### Searching crystals of space group I4_1/a for the desired density

Which of 10 crystals of space group I4_1/a has a density of 6.91 g/cm³, within 0.10 g/cm³? The candidates were calculated one at a time with HSE06 in the unnamed plane-wave code to answer this. The following table gives the known mean atomic mass of each candidate.

| candidate | mean atomic mass (u) |
|---|---|
| MgMoO4 | 31 |
| NbBiO4 | 61 |
| CaWO4 | 48 |
| LaVO4 | 42 |
| ScVO4 | 27 |
| LuBiO4 | 75 |
| BaMoO4 | 50 |
| LaNbO4 | 49 |
| ScNbO4 | 34 |
| LuVO4 | 48 |

For crystals of space group I4_1/a, previous results indicate that the density is mostly higher when the mean atomic mass is higher, and the search made use of this. The first calculation, for BaMoO4, gives a density of 4.88 g/cm³. The value is too low, which points to a crystal with a higher mean atomic mass, and LuBiO4, whose mean atomic mass is 75 u, yields 9.74 g/cm³. A linear estimate based on the last two results suggests a mean atomic mass of about 60 u. The nearest remaining candidate is NbBiO4, at 61 u, with a result of 7.58 g/cm³. After three runs, the search closes without finding the crystal. The rule that guided it, applied to the values obtained, calls for a mean atomic mass from 50 u to 61 u, but no remaining candidate has a mean atomic mass in that range. The closest value came from NbBiO4, which gave 7.58 g/cm³.